### Finding which of the crystals of four elements reach a wanted formation energy

The question is which of 12 crystals of four elements has a formation energy within 0.0600 eV/atom of -0.2592 eV/atom. Calculations with LDA in the unnamed plane-wave code are made for one candidate after another.

Earlier calculations provide the volume per atom of the candidates. The following table summarises them.

| candidate | volume per atom (Å³) |
|---|---|
| HfTiTaN3 (P-3m1) | 10.18 |
| BaRu2PbO6 (Imm2) | 12.01 |
| BaCaHf2O6 (P4mm) | 13.72 |
| Sr2RuPbO6 (P4/mmm) | 13.25 |
| TiSnTeO2 (Pmm2) | 19.08 |
| SrNbBiS6 (P312) | 23.30 |
| Cs2TiBrCl5 (I4mm) | 27.28 |
| Zn2CdHg2Te5 (Cm) | 30.50 |
| NbMoSe2S2 (P-6m2) | 18.79 |
| YSc2Al2N5 (Imm2) | 10.58 |
| Mg3Hg2Te3S2 (Cm) | 28.33 |
| Sr3ZnFe2O6 (P4/mmm) | 12.46 |

Among crystals of four elements, a larger volume per atom mostly goes with a higher formation energy, as earlier results show. The search uses this to choose the next candidate.

1. The first calculation is for Sr2RuPbO6. It yields a formation energy of -1.9506 eV/atom.
2. Being below the target, this calls for a candidate with a larger volume per atom. Cs2TiBrCl5, at 27.28 Å³, gives -2.0535 eV/atom.
3. With Cs2TiBrCl5, the search moved away from the target despite the rule of thumb. The volume per atom is only part of the picture. Since the result is too low, Zn2CdHg2Te5 is chosen next for its larger volume per atom of 30.50 Å³. It yields -0.2752 eV/atom.

The result meets the target of -0.2592 eV/atom within the tolerance. This crystal is the one sought, and the search ends after three runs.